Search among crystals that contain selenium for a given band gap

This search looks for a band gap of 2.55 eV, within 0.07 eV, among 15 crystals that contain selenium. Each candidate is calculated in turn, using PBE0 in the unnamed plane-wave code. Before these calculations, all structures had been relaxed with PBEsol.

The mean atomic mass is already known for each candidate:

```
candidate,structure,mean atomic mass (u)
Pb5Te2Se2S,R3m,148.12
Hg3SeS2,Cm,124.14
NaLiCu2Se2,Immm,52.49
W3SeO12,Pmm2,51.40
GaInCu2Se4,I-4,78.44
Cd5TeSe4,I-4m2,100.55
In4Se3S,Pm,91.03
CeYAg2Se4,C2/m,95.08
ZnCdSeS,R3m,72.21
MnCdSe2,Cm,81.32
VGaSe4,I-4,72.76
Pb6TeSe5,P-6m2,147.14
Zn5TeSe4,I-4m2,77.04
Cu2Se,Pn-3m,68.69
Zn3Hg3Se2S4,P1,90.34
```

Earlier results for crystals that contain selenium show that those with a higher mean atomic mass mostly have a smaller band gap. This guides the choice.

First we calculate In4Se3S. The band gap is 1.57 eV. Below the target, so we move to a lower mean atomic mass. NaLiCu2Se2 has 52.49 u and gives 2.59 eV. This crystal meets the target of 2.55 eV. The search ends here.